# Tuning the mean nearest-neighbour distance of SiGe4Sn3 (P3m1) by biaxial strain in the (11-20) plane

Goal: find the biaxial strain in the (11-20) plane that brings the mean nearest-neighbour distance of SiGe4Sn3 (P3m1) to 2.4700 Å within 0.0020 Å, using PET-OMAD-S+D3(BJ) calculations in UPET 0.3.1. The settings open to me are -3.6, -2.4, -1.2 and 0 %. Nothing in between can be run.

Starting point: 0 %, with a result of 2.5009 Å. Status: the value is too high. From physics, stretching a crystal usually moves its atoms apart. I therefore ran -2.4 % next, which returned 2.4739 Å. Closer, but still short of the target. Going further, to -3.6 %, gives 2.4640 Å. The search ends without a match. Between the neighbouring settings -3.6 % and -2.4 % the result crosses 2.4700 Å, but neither run is within tolerance. I record -2.4 % as the closest, with 2.4739 Å, and estimate by straight-line interpolation that 2.4700 Å would be reached at about -2.9 %.